# Finding the pressure that gives a target minimum direct gap for ScAlGa2N4 (P3m1)

Question: at what pressure does the minimum direct gap of ScAlGa2N4 (P3m1) reach 4.2 eV, within 0.1 eV? I answered this with HSE06 calculations in VASP 6.6.1. The structures had been relaxed with PBE beforehand. The setting can only take the values 0, 4, 8 and 16 GPa.

A first run at 0 GPa yields 3.5 eV. Too low at the extreme setting means the remaining settings are all on one side. The next run uses 8 GPa and returns 3.9 eV. Fitting a line through the last two results puts the target near 14.0 GPa. I ran the nearest setting, 16 GPa: 4.2 eV. That is within the tolerance of the target, so the search stops here after three runs.